This entry searches for the biaxial strain in the (0001) plane at which InN (wurtzite) has a maximum zone-centre phonon frequency without LO shift of 549.68 cm⁻¹, within 2.00 cm⁻¹. All runs use PBE in VASP 6.6.1. Runs are available only at -1.2, 0, +1.2 and +2.4 %.

The search starts at 0 %. The result is 538.35 cm⁻¹. That is too low. One run does not show which way to go. A second run is made at +2.4 %. It gives 519.08 cm⁻¹. A straight line through the last two runs reaches the target at about −1.4 %. The nearest setting available is −1.2 %. It gives 550.81 cm⁻¹. That is close enough to 549.68 cm⁻¹. Search done after three runs.